Which thickness of a film with (001) faces gives Fe2Ni (Cmcm) a net spin moment per atom of 2.178 μB, within 0.009 μB? To find out, we calculate the net spin moment per atom with PBEsol in VASP at several settings. Only the settings 3.4, 5.1, 6.8 and 8.5 Å are open to calculation, and no values in between can be tried.

Our first calculation is made at 5.1 Å. It gives 2.073 μB. This is too low, and a single run does not tell us which way to go. A second run at 6.8 Å gives 2.034 μB.

That step moved us away from the target. We therefore try 3.4 Å, on the other side, and obtain 2.179 μB. This is within the tolerance, and the search ends here after three runs.